# Finding the biaxial strain in the (100) plane at which ZrTi2Pb3O9 (Pmm2) reaches a target volume per atom

Target: a volume per atom of 13.220 Å³ for ZrTi2Pb3O9 (Pmm2), with a tolerance of 0.030 Å³. We vary the biaxial strain in the (100) plane and calculate each case with r2SCAN in VASP. The available runs are at -2, -1, 0, +1 and +2 % only.

Starting from 0 %, we obtain 13.558 Å³. The current value is too high, and stretching a crystal usually gives it more volume. So the next run uses −1 %. The result is 13.391 Å³. From the last two runs, a straight line gives about −2.0 %. Closest available is −2 %, which gives 13.224 Å³. 13.224 Å³ at −2 % is close enough to 13.220 Å³, reached after three runs.